We look for the thickness of a film with (110) faces that brings the ionisation energy of GaP (zinc blende) to 5.543 eV, to within 0.003 eV, calculating with r2SCAN in the unnamed plane-wave code. The settings available for the runs were 5.8, 9.7, 13.6 and 17.5 Å, and no others.

The search begins at 17.5 Å, with a result of 5.533 eV. Because the starting setting was already at the edge of the range, a result that is too low leaves the search with only one direction to move in. Trying 13.6 Å next gives 5.541 eV. Since the result now agrees with the target within the tolerance, no further runs are needed.